Among 12 crystals that contain titanium, we search for one with a mean nearest-neighbour distance of 2.76 Å, within 0.03 Å. Candidates are calculated one at a time with PET-MAD-S 1.6 in UPET. The candidates, with their known mean atomic mass:

| candidate | mean atomic mass (u) |
|---|---|
| ZrHf2TiN4 (Cm) | 69.01 |
| Ti8CN3 (P2/m) | 36.41 |
| Ti2MoN3 (I4/mmm) | 38.95 |
| TiVSiGe (Pm) | 49.88 |
| HfTiVN3 (P-3m1) | 53.22 |
| Ti2GeSnO8 (Cmm2) | 34.59 |
| TiTaC2 (P-6m2) | 63.21 |
| TiTaAlRh (P4mm) | 89.68 |
| ZrTiSi4 (P2/c) | 41.91 |
| TiW2 (CdI2 type) | 138.52 |
| KTiS2 (P-3m1) | 37.77 |
| BaSrTi2O6 (Pm) | 41.67 |

Among crystals that contain titanium, a higher mean atomic mass has mostly gone with a larger mean nearest-neighbour distance in earlier results. The search uses this as a guide.

1. HfTiVN3 comes first and gives 2.13 Å.
2. Too low, so we move to a higher mean atomic mass: TiTaAlRh, with 89.68 u, gives 2.74 Å.

This lies within tolerance, so this crystal is the one sought.